Choosing among crystals of four elements by effective hole mass

The task is to find, among 12 crystals of four elements, one with an effective hole mass of 0.43 mₑ within 0.03 mₑ. Candidates are calculated one after another using HISS in the unnamed code. Each crystal structure was first relaxed with HSE06, and the calculations were then performed on the relaxed structures.

For each candidate the minimum direct gap is known from earlier work, and the values are shown below.

| candidate | minimum direct gap (eV) |
|---|---|
| Ag2GeTeS2 (Imm2) | 1.39 |
| Y2ZnNiO6 (R-3) | 3.65 |
| Al2Ga3SbP4 (R3m) | 1.06 |
| GaAg2BS4 (I-4) | 3.51 |
| Mg2CdHgTe4 (P3m1) | 1.62 |
| Cd2SiSnP4 (I-4) | 2.39 |
| BeAg2SnS4 (I-4) | 2.66 |
| ZnAlPS (R3m) | 3.56 |
| Zn2Cd2SeS3 (R3m) | 2.62 |
| La2MgHfO6 (R-3) | 7.24 |
| CdHg2Se2S (Cmc2_1) | 0.97 |
| Cd3Hg2SeS4 (I-4m2) | 1.38 |

For crystals of four elements, previous calculations suggest that the minimum direct gap and the effective hole mass tend to rise together. We choose the next candidate on that basis. We start with Ag2GeTeS2. Its effective hole mass is calculated to be 0.32 mₑ. This is too low, so the next candidate should have a larger minimum direct gap: Mg2CdHgTe4, with 1.62 eV. It gives 0.28 mₑ. The result for Mg2CdHgTe4 moved away from the target, against the rule of thumb, so the minimum direct gap is not all that matters. The search continues. Since the value is too low, we try Zn2Cd2SeS3, whose minimum direct gap is larger at 2.62 eV. The result is 0.41 mₑ. This crystal meets the requirement, so no further candidates need to be checked.